Question: at which number of layers does the electron affinity of GeSe (Pnma) reach 3.685 eV, within 0.020 eV? I answer it with LDA calculations in VASP 6.6.1. Before these calculations I had relaxed all crystal structures with rev-vdW-DF2. I can only run the calculations at 1, 2, 3 and 4 layers.

I start at 3 layers, which gives 3.915 eV. That is too high, and one run does not tell me which way to move, so I try 2 layers next. It gives 3.849 eV. Still short of the target in the same direction, so next is 1 layer. Result: 3.686 eV. Close enough to 3.685 eV. I stop the search after three runs.

Table of all runs so far, in the order made:

| layers | electron affinity (eV) |
|---|---|
| 3 | 3.915 |
| 2 | 3.849 |
| 1 | 3.686 |